The search covers 10 crystals that contain molybdenum. Sought: a volume per atom of 18.9 Å³ within 0.3 Å³, calculated with vdW-DF-C09 in SIESTA, one candidate per run. Each candidate's mean atomic mass is already available:

```
candidate  structure  mean atomic mass (u)
W3MoO12         P4mm                  52.5
VMoO5           Amm2                  32.4
Nb3MoS8         Pmm2                  52.6
MoS2        P6_3/mmc                  53.4
WMoTe2S2          Cm                  99.9
ReMo3S8         Pmm2                  60.9
TiMoN2         P-6m2                  43.0
MoO3            Pnma                  36.0
MoSeS           P3m1                  69.0
Al2Mo         I4/mmm                  50.0
```

For crystals that contain molybdenum, mean atomic mass and volume per atom have mostly risen together in earlier results: a higher mean atomic mass, a larger volume per atom. Candidates are picked accordingly.

First candidate: W3MoO12, with a volume per atom of 13.9 Å³. Being below the target, this result points to a crystal with a higher mean atomic mass. MoSeS, whose mean atomic mass is 69.0 u, gives 18.9 Å³. This crystal is the one sought. Search complete.